**Finding the pressure that gives Si3GeO8 (Pmmm) the required mean nearest-neighbour distance**

Target: a mean nearest-neighbour distance of 1.79 Å for Si3GeO8 (Pmmm), within 0.01 Å. Setting varied: pressure. Method: rigid-ion Morse in LAMMPS 22 Jul 2025. For this question, the choice is limited to 0, 5, 10 and 15 GPa, since those are the only settings at which runs are possible.

A first calculation at 0 GPa returns 1.83 Å. The current value is too high, and pressure usually brings the atoms closer together. This points to 10 GPa as the next setting. The run gives 1.81 Å.

The last change helped but fell short. Pushing on to 15 GPa yields 1.79 Å. That meets the target within the tolerance, which ends the search after three runs.

For reference, every run is collected in the following table in the order it was carried out.

```
pressure (GPa)  mean nearest-neighbour distance (Å)
0                                              1.83
10                                             1.81
15                                             1.79
```